Which of 13 crystals of two elements has a longitudinal speed of sound of 6.6 km/s, within 0.1 km/s? Calculations with PBEsol in VASP answer this, one candidate at a time. As a starting point, the following table lists the volume per atom for each candidate, as known from earlier calculations.

| candidate | volume per atom (Å³) |
|---|---|
| PtTe2 (Pa-3) | 23.847 |
| Ni3Pd (Cmmm) | 11.571 |
| IrRu3 (Cu3Au type) | 13.527 |
| Mn3N (P-6m2) | 8.950 |
| Ga2Pd (antifluorite) | 17.111 |
| AlPt3 (I4/mcm) | 14.546 |
| NbIr (P4/mmm) | 15.555 |
| ZnSe (zinc blende) | 22.402 |
| V3Sb (Pm-3n) | 14.470 |
| NbNi3 (P6_3/mmc) | 11.871 |
| Pd3Si2 (P-3m1) | 14.793 |
| YP (rock salt) | 21.989 |
| TiMo2 (cubic Laves) | 16.479 |

Earlier results for crystals of two elements show that those with a larger volume per atom mostly have a lower longitudinal speed of sound. This guides the choice among the candidates.

We begin with V3Sb, for which the calculation gives 6.3 km/s.

As the last result is too low, we move to IrRu3, whose volume per atom is smaller at 13.527 Å³, and obtain 6.7 km/s.

With this value inside the tolerance, the crystal in question has been found.